For Al4InN5 (R-3m), the share of Al replaced by Ga yielding a band gap of 0.629 eV to within 0.050 eV is sought. PBEsol calculations with VASP are used for this purpose. No settings other than 0, 37.5, 62.5, 75 and 100 % were available for the calculations.

The search is started at 37.5 %, where 1.302 eV is obtained. A value above the target is obtained, so a second point is required to establish the trend. At 75 %, 0.621 eV results. The tolerance is therefore satisfied, and the search was completed after two runs.